**Crystals of space group P2: selection of a crystal with a given minimum direct gap**

A crystal with a minimum direct gap of 3.762 eV, within a tolerance of 0.100 eV, is sought among 11 crystals of space group P2. Calculations are performed one crystal at a time, with HSE06 in VASP 6.6.1. The crystal structures used here had previously been relaxed with PBE+D3(BJ).

The candidates and their previously known mean atomic masses are as follows.

| candidate | mean atomic mass (u) |
|---|---|
| HfSnF8 | 44.9 |
| HfTiI8 | 124.2 |
| ScTaCl8 | 51.0 |
| ZrTiI8 | 115.4 |
| HfSnI8 | 131.2 |
| ScNbCl8 | 42.1 |
| ZrHfI8 | 128.5 |
| ZrHfCl8 | 55.3 |
| TiSnI8 | 118.2 |
| HfSnCl8 | 58.1 |
| HfTiCl8 | 51.0 |

For crystals of space group P2, earlier results indicate that the minimum direct gap is mostly smaller where the mean atomic mass is higher. The candidates are chosen on this basis.

ZrTiI8 was calculated first and yielded 2.031 eV. To bring the value up, the next pick had a lower mean atomic mass. It was HfSnCl8, whose mean atomic mass was 58.1 u, and the result was 3.740 eV. This is within the tolerance of the target, so this crystal is the one sought, and the search was ended after two runs.